# Finding a crystal with a given longitudinal speed of sound among crystals that contain tin

This example searches among 12 crystals that contain tin. The goal is a longitudinal speed of sound of 3.26 km/s, within 0.10 km/s. Each run calculates one candidate with MACE-MPA-0 in MACE.

The mean atomic mass is known in advance for each crystal. Here are the values.

| candidate | mean atomic mass (u) |
|---|---|
| Ca6SnPbO2 (Fm-3m) | 59.84 |
| Mg4SiSnO8 (P2/m) | 26.57 |
| Li2CdSi2Sn (R3m) | 50.20 |
| CoNi3Sn4 (P2/m) | 88.73 |
| LiInSn (half-Heusler) | 80.16 |
| Ni3Ag3Sn2 (Pmm2) | 92.14 |
| SrAl2SnO6 (P4/mmm) | 35.63 |
| Al2Cd3SnO8 (Cm) | 45.56 |
| SrSn3 (Cu3Au type) | 110.94 |
| Ge2SnN4 (P2_1/m) | 45.71 |
| Ba4Zr2SnPbO12 (I4/mmm) | 62.48 |
| SrLiSn (P6_3/mmc) | 71.09 |

What do earlier results tell us? For crystals that contain tin, the longitudinal speed of sound is mostly lower when the mean atomic mass is higher. We pick candidates with this in mind.

1. The first candidate is SrAl2SnO6. Its longitudinal speed of sound comes out as 6.54 km/s.
2. This is too high. So we pick a crystal with a higher mean atomic mass: CoNi3Sn4, with 88.73 u. It gives 4.44 km/s.
3. The value is above the target. The next candidate should have a higher mean atomic mass. We take SrSn3, whose mean atomic mass is 110.94 u. The result is 3.09 km/s.
4. The value is below the target. The next candidate should have a lower mean atomic mass. We take Ni3Ag3Sn2, whose mean atomic mass is 92.14 u. The result is 3.83 km/s.

The results so far and the search rule place the wanted mean atomic mass between 92.14 u and 110.94 u. None of the untried candidates has a mean atomic mass in that range. The closest result was that of SrSn3, at 3.09 km/s. The search ends here after four runs.